Finding a crystal with a given transverse speed of sound among crystals of space group R-3

It was to be found which of 10 crystals of space group R-3 reaches a transverse speed of sound of 3.018 km/s, within 0.060 km/s. For this, the candidates were calculated one at a time with PET-OMat-S, using UPET 0.3.1.

From earlier calculations, the following values of mean nearest-neighbour distance are available for the candidates:

| candidate | mean nearest-neighbour distance (Å) |
|---|---|
| La2AlFeO6 | 2.03 |
| MgSiO3 | 1.83 |
| MnCoC2O6 | 1.47 |
| Ba2NiB6O12 | 1.53 |
| AlFeBi2O6 | 2.05 |
| Al10CuMo | 2.73 |
| Al10CuW | 2.74 |
| ScInB2O6 | 1.54 |
| FeCu5Sn6 | 2.58 |
| FeNiC2O6 | 1.47 |

The candidates were chosen with the help of earlier results for crystals of space group R-3, in which a larger mean nearest-neighbour distance mostly goes together with a lower transverse speed of sound.

First, Al10CuMo was calculated, with a result of 2.832 km/s. Too low, so the search moved to a smaller mean nearest-neighbour distance, choosing FeCu5Sn6 at 2.58 Å. It gave 1.927 km/s. Against the rule of thumb, FeCu5Sn6 took the result further from the target. Evidently the mean nearest-neighbour distance is not the only thing that matters, and the search went on. To bring the result up, La2AlFeO6 was taken next, as its mean nearest-neighbour distance of 2.03 Å is smaller. It gave 3.717 km/s. The result exceeded the target, and AlFeBi2O6, whose mean nearest-neighbour distance was 2.05 Å, was chosen for its larger mean nearest-neighbour distance. It gave 2.972 km/s. The target of 3.018 km/s is met within the tolerance, so this crystal is the one that was sought.